To determine the share of Cu replaced by Ag that gives CuSn (NiAs type) a lattice parameter c of 5.40 Å (within 0.03 Å), I performed calculations with PET-MAD-S 1.6 in UPET. The available data are limited to the settings 0, 33.3, 66.7, 83.3 and 100 %.

At 33.3 %, the starting point, the result is 5.16 Å.

As the value is too low and its dependence on the setting is not yet known, I made a second run at 0 %. It gives 5.00 Å.

On a linear estimate from the last two runs, the target lies at about 83 %. The next run was therefore at 83.3 %, which is as close as the settings allow, and it gives 5.48 Å.

From the last two runs, a linear estimate puts the target at roughly 69 %. At 66.7 %, the nearest available setting, the result is 5.35 Å.

No setting meets the tolerance. The target of 5.40 Å lies between the results for 66.7 % and 83.3 %, two neighbouring settings, but neither comes close enough. The nearer of the two is 66.7 %, with 5.35 Å, and a straight line between the two results reaches the target at about 73 %.